# Locating a crystal with a given elastic constant C11 among crystals that contain indium

We search 9 crystals that contain indium for an elastic constant C11 of 283.08 GPa, with a tolerance of 9.00 GPa, calculating one candidate at a time with SevenNet-0 in SevenNet.

The following table gives the formation energy for each candidate, as found in earlier calculations.

| candidate | formation energy (eV/atom) |
|---|---|
| ScAlInN3 (P3m1) | -0.862 |
| AlInPd (half-Heusler) | -0.496 |
| In7As6P (R3m) | -0.224 |
| In2CuSnO6 (P-6m2) | -1.261 |
| MgZnIn4O8 (F-43m) | -1.728 |
| YScInN3 (I4mm) | -1.123 |
| LaGaIn (P-6m2) | -0.565 |
| Sc3GaInN5 (R3m) | -1.115 |
| InAu2Pd (I-4m2) | -0.287 |

Previous work on crystals that contain indium shows that a higher formation energy mostly comes with a lower elastic constant C11, which gives us a sensible order in which to try the candidates.

For InAu2Pd, the first candidate, the calculated elastic constant C11 is 143.21 GPa. Since the value is too low, we try Sc3GaInN5, whose formation energy is lower at -1.115 eV/atom. The result is 302.73 GPa. Since the value is too high, we try ScAlInN3, whose formation energy is higher at -0.862 eV/atom. The result is 280.14 GPa. The target of 283.08 GPa is met within the tolerance, so this is the crystal we wanted.